This search looked for a crystal among 11 crystals that contain boron with a density of 2.5 g/cm³, within 0.3 g/cm³. The density was computed one candidate at a time, with r2SCAN in GPAW.

Before the search began, the mean atomic mass of each candidate was known. It is given below.

```
candidate  structure  mean atomic mass (u)
NaBF4           Cmcm                 18.30
LuB4          P4/mbm                 43.64
AlIn2BAs4       Pmm2                 70.89
NbMoB4        P6/mmm                 38.68
LaB2          I4/mmm                 53.51
B2SbAs         P-4m2                 54.58
TaNbB2        P4/mmm                 73.87
LaB6           Pm-3m                 29.11
HfCo3B2       P6/mmm                 62.82
LuB6           Pm-3m                 34.26
VBO4             I-4                 20.96
```

The choice was guided by earlier results for crystals that contain boron, in which a higher mean atomic mass was mostly found together with a higher density.

The search began with AlIn2BAs4. Its density came out as 5.2 g/cm³. To bring the value down, a candidate with a lower mean atomic mass was needed. The choice was LaB2, at 53.51 u, and its result was 4.6 g/cm³. Since the result was above the target, I moved to a lower mean atomic mass and took NbMoB4 (38.68 u). This gave 7.2 g/cm³. The result for NbMoB4 moved away from the target, against the rule of thumb, which showed that the mean atomic mass was not all that mattered. The search continued. Because the result was too high, the search turned to a lower mean atomic mass. NaBF4, with a mean atomic mass of 18.30 u, gave 2.6 g/cm³. This was the crystal that was being looked for, so the search ended.